### Choice of number of layers for a required ionisation energy in MoS2 (P6_3/mmc)

The ionisation energy of MoS2 (P6_3/mmc) depends on the number of layers. Target: 5.52 eV, tolerance 0.03 eV. Each run is an rVV10 calculation in VASP. Structures were not relaxed in these runs. They had been relaxed earlier with PBE+D3(BJ). The run grid is fixed at 1, 2, 3 and 4 layers. Points between these settings cannot be run.

Start at 3 layers. Result: 5.41 eV. The value is below target. To find the direction, we run at 2 layers. Result: 5.53 eV. That meets the target of 5.52 eV within the tolerance. No further runs are needed.